We search 8 crystals of space group Pmm2 that contain bromine for one with a bulk modulus of 14.18 GPa (to within 1.00 GPa), calculating candidates one by one with PBE+D3(BJ) in VASP.

From earlier calculations, the candidates have the following values of formation energy.

| candidate | formation energy (eV/atom) |
|---|---|
| Al2Se2BrCl | -1.0798 |
| Ti2IBrN2 | -1.4272 |
| Ti2BrN2Cl | -1.5694 |
| ZnCdI2Br2 | -0.9188 |
| Zr2BrN2Cl | -1.8349 |
| In2BrClO2 | -1.4336 |
| SrHgPBr | -0.9260 |
| MgCdI2Br2 | -1.1755 |

Among crystals of space group Pmm2 that contain bromine, a higher formation energy has mostly gone with a lower bulk modulus in earlier results. We use this to pick candidates.

We start with Zr2BrN2Cl, which gives 41.06 GPa. The value is above the target. The next candidate should have a higher formation energy. MgCdI2Br2 has -1.1755 eV/atom, and it gives 13.79 GPa. This is the crystal we were after, which completes the search.